Calculations with LDA in CP2K 2026.2 are used to find, among 8 crystals that contain magnesium, one whose density of states near the Fermi level is 0.6 states/eV per atom within 0.1 states/eV per atom. Candidates are taken one at a time. Each structure had first been relaxed with rev-vdW-DF2.

For every candidate, the mean atomic mass is known in advance:

\begin{tabular}{lrr}
\hline
candidate & structure & mean atomic mass (u) \\
\hline
Mg2Hg2Te2SeS & P4mm & 102 \\
MgCdTe2 & P-6m2 & 98 \\
Mg2CdGeSe4 & Cm & 69 \\
Mg2ZnCdO4 & P4mm & 36 \\
MgGe2SnTe5 & P3m1 & 103 \\
Mg2Mn2Te2SeS & P4mm & 66 \\
Mg2Zn2Te2SeS & P4mm & 68 \\
Mg2CdGeS4 & Cm & 45 \\
\hline
\end{tabular}

Among crystals that contain magnesium, a higher mean atomic mass has mostly gone with a higher density of states near the Fermi level in earlier results, and the choice of candidates is guided by this.

For Mg2CdGeSe4, the first candidate, the density of states near the Fermi level comes out at 0.1 states/eV per atom.

The result is below the target, which points to a crystal with a higher mean atomic mass. MgGe2SnTe5, whose mean atomic mass is 103 u, gives 0.6 states/eV per atom.

This is the crystal sought, as its value is close enough to 0.6 states/eV per atom.